### Finding a chosen density in one of the crystals that contain carbon

Search over 12 crystals that contain carbon. Target density: 4.551 g/cm³ within 0.200 g/cm³. Each candidate is a separate r2SCAN calculation in VASP. Candidates and their known mean atomic mass:

```
candidate           mean atomic mass (u)
Zr3TaAl2C2 (P3m1)                   66.6
ZrVC2 (R3m)                         41.5
WMoSi2C4 (P3m1)                     48.0
ZrSi5Ge3C3 (P3m1)                   40.5
SiC3N4 (Pm)                         15.0
Si3Ge5C2 (Cm)                       47.1
CrMoC2 (P-3m1)                      43.0
Zr3Hf3C4 (P3m1)                     85.7
Hf4BC3 (Pm-3m)                      95.1
TiNbCN (Pmm2)                       41.7
WSiC2 (Pm)                          59.0
Si3Ge4Sn3C2 (Pmm2)                  62.9
```

Guide for this search: among crystals that contain carbon, those with a higher mean atomic mass mostly have a higher density. This comes from earlier results.

The first candidate is Hf4BC3. Its density comes out as 12.360 g/cm³. The value is too high, so the search moves to a lower mean atomic mass. SiC3N4 has 15.0 u, and its result is 3.342 g/cm³. The result is below the target. ZrSi5Ge3C3 has a higher mean atomic mass (40.5 u) and is tried next. It gives 4.500 g/cm³. This is the crystal the search was for. The search ends.